What strain along [1-100] under uniaxial stress brings the mean nearest-neighbour distance of Si6SnC7 (R3m) to 1.9072 Å, within 0.0004 Å? This was settled by calculations with PET-OMat-S, using UPET 0.3.1. Runs can only be carried out at the following settings: -3, -1.5, 0, +1.5 and +3 %.

At -3 %, the first run gave 1.8983 Å. The run so far gave a value that is too low, and stretching a crystal usually moves its atoms apart. This points towards -1.5 %, which was run next and gave 1.9035 Å. By a linear estimate through the last two runs, about -0.4 % would be needed. At 0 %, the nearest setting available, 1.9060 Å was obtained. This moved toward the target but not far enough, and the next run was made further on, at +1.5 %. It gave 1.9074 Å. This agrees with the target of 1.9072 Å within the tolerance. In total, four runs were made. From interpolation between the runs, about +1.29 % would be needed for exactly 1.9072 Å.